### The biaxial strain in the (0001) plane at which Ti2VSe2S4 (P3m1) attains a prescribed maximum atomic spin moment

This search seeks the biaxial strain in the (0001) plane for which the maximum atomic spin moment of Ti2VSe2S4 (P3m1) equals −0.01 μB within 0.05 μB. All runs are LDA calculations in CP2K. Structure relaxation had been done separately with PBE+D3(BJ). Only the settings -3, -2, -1 and 0 % are available for calculation.

Run 1 is at 0 % and gives 0.98 μB. A value that is too high at the end of the range leaves only one direction open. This was the case for the first run. The next run used −1 %. The calculation gave 0.76 μB. The target has not yet been reached in this direction. The next run is at −2 % and gives 0.48 μB. A straight line through the last two runs reaches the target at about −3.8 %. The nearest available setting is −3 %, which gives 0.00 μB. This result matches the target of −0.01 μB within the tolerance. The search ends here, after four runs.